**Fermi velocity of TaW (Cmmm) as a function of biaxial strain in the (100) plane**

The aim was to find the biaxial strain in the (100) plane for which the Fermi velocity of TaW (Cmmm) equals 6.33 ×10⁵ m/s within 0.03 ×10⁵ m/s. All runs used PBE in CP2K 2026.2. Calculations are available only at the following settings: -3.6, -2.4, -1.2 and 0 %.

The search started at -1.2 % with a result of 6.52 ×10⁵ m/s.

As the result lies above the target and a single run does not indicate which way to proceed, we tried -2.4 %, which gives 6.78 ×10⁵ m/s.

The straight line through the last two points meets the target at roughly -0.3 %. We therefore ran 0 %, the nearest available setting, and obtained 6.32 ×10⁵ m/s.

The result is within the tolerance, so no further runs were required.